This exercise looks for a minimum direct gap of 1.5 eV, within 0.1 eV, among 14 crystals that contain sulfur. Candidates are run one after the other with HSE06 in VASP 6.6.1.

Below, the candidates are listed with their known mean atomic mass.

<table>
<tr><th>candidate</th><th>structure</th><th>mean atomic mass (u)</th></tr>
<tr><td>GaCd2CuS4</td><td>I-42m</td><td>60.79</td></tr>
<tr><td>Zn3HgS4</td><td>P3m1</td><td>65.62</td></tr>
<tr><td>Ga2Cu2TeS3</td><td>C2</td><td>61.29</td></tr>
<tr><td>Ba3Se2S</td><td>Immm</td><td>100.33</td></tr>
<tr><td>MgPb2SeS2</td><td>P-3m1</td><td>96.97</td></tr>
<tr><td>Zn3Hg2Se4S</td><td>R3m</td><td>94.53</td></tr>
<tr><td>Zn6SeS5</td><td>P-62m</td><td>52.63</td></tr>
<tr><td>Mg2Zn2SeS3</td><td>R3m</td><td>44.32</td></tr>
<tr><td>Zn2Cu4SiGeS8</td><td>C2</td><td>46.38</td></tr>
<tr><td>CuCSN</td><td>P6_3mc</td><td>30.41</td></tr>
<tr><td>Cd6SeS5</td><td>P-62m</td><td>76.14</td></tr>
<tr><td>SrS3</td><td>Aea2</td><td>45.95</td></tr>
<tr><td>CuSiBiS</td><td>R3m</td><td>83.17</td></tr>
<tr><td>In2S3</td><td>R-3c</td><td>65.16</td></tr>
</table>

Among crystals that contain sulfur, a higher mean atomic mass has mostly gone with a smaller minimum direct gap in earlier results. The search uses this to choose candidates. First we calculate Zn3HgS4: the minimum direct gap is 1.9 eV. We need a lower value and therefore a higher mean atomic mass. The next candidate, Cd6SeS5 (76.14 u), yields 1.5 eV. The search ends with this crystal, which meets the target after two runs.